Which of 8 point defects in crystals that contain nitrogen has a defect formation energy of 2.092 eV, within 0.090 eV? The defect formation energy is calculated with LDA in SIESTA 5.4.2, one candidate at a time. Earlier calculations give the outward shift of the neighbours of each candidate:

| candidate | crystal structure | defect | mean outward shift of neighbours (Å) |
|---|---|---|---|
| Li3N | P6/mmm | Li vacancy (2-fold site), +1% biaxial strain in the (0001) plane, cell of 31 atoms | 0.046 |
| ZrIN | R-3m | N vacancy, cell of 23 atoms | 0.051 |
| Al4In2P5N | Cm | P-on-Al antisite (site 3 of 4), cell of 24 atoms | -0.043 |
| Cu3N | ReO3 type | N vacancy, cell of 31 atoms | -0.109 |
| InN | rock salt | In vacancy, cell of 31 atoms | 0.154 |
| Si3N4 | I-43d | N vacancy, cell of 27 atoms | -0.075 |
| SiGe5N8 | R-3m | N vacancy (next to 4 Ge), cell of 27 atoms | -0.030 |
| Li4IN | R-3m | Li vacancy (6-fold site), cell of 23 atoms | -0.230 |

In earlier results for point defects in crystals that contain nitrogen, those with a larger outward shift of the neighbours mostly have a higher defect formation energy. The choice of candidate follows this trend.

The first run, on the Li vacancy in Li4IN, yields 1.544 eV. This is too low, so the next candidate has a larger outward shift of the neighbours: the N vacancy in Cu3N, at -0.109 Å. It gives 2.088 eV. This is the crystal the search was looking for.